Biaxial strain in the (001) plane as a control on the minimum direct gap of AlGa2N3 (Cmc2_1)

Which biaxial strain in the (001) plane gives AlGa2N3 (Cmc2_1) a minimum direct gap of 4.103 eV, within 0.007 eV? We answer this with HSE06@PBE calculations in GPAW. All structures here are relaxed beforehand with PBEsol. Runs are available at -2.4, -1.6, -0.8 and 0 % and at no other setting, so the answer must be one of these.

A first calculation at −0.8 % gives 4.029 eV.

Too low. With only one run we lack a direction, so we calculate at 0 % and find 3.972 eV.

If we draw a straight line through the last two results, it hits the target near −1.84 %. At −1.6 %, the nearest setting, we obtain 4.072 eV.

A linear estimate from the last two runs points to about −2.10 %. We run at −2.4 %, the closest setting we have, and get 4.103 eV.

This result meets the target within the tolerance, and the search ends.

All runs from the steps above appear below, listed in the order we made them.

```json
[
  {"strain (%)": -0.8, "minimum direct gap (eV)": 4.029},
  {"strain (%)": 0, "minimum direct gap (eV)": 3.972},
  {"strain (%)": -1.6, "minimum direct gap (eV)": 4.072},
  {"strain (%)": -2.4, "minimum direct gap (eV)": 4.103}
]
```